We want to know the biaxial strain in the (11-20) plane for which the mean nearest-neighbour distance of Al2AsP (R3m) comes to 2.391 Å within 0.001 Å. Calculations with SevenNet-0+D3(BJ), carried out in SevenNet, will tell us. The set of possible settings is fixed: runs can be made at 0, +0.75, +1.5 and +2.25 %, but not at any other value.

The first calculation, at 0 %, yields 2.379 Å. Our current result is too low, and we know that stretching a crystal usually moves its atoms apart. This tells us which side of the range to search, and the next run, with +1.5 %, gives 2.392 Å. The result is within the accepted tolerance, so we can stop. For an exact value of 2.391 Å, interpolation between the runs gives a setting of about +1.385 %.